Control of the ionisation energy of CdCl2 (single layer) by the biaxial strain in its plane

For CdCl2 (single layer), the biaxial strain in its plane is sought at which the ionisation energy comes to 7.980 eV within 0.005 eV. The runs use PBEsol in VASP 6.6.1. Calculations are available only at the following settings: -0.8, 0, +0.8 and +1.6 %.

The search begins at 0 %, with a result of 7.918 eV.

Since the value is too low and its trend unknown, a second run is made at +1.6 %. It yields 7.980 eV.

This is within the tolerance, which ends the search after two runs.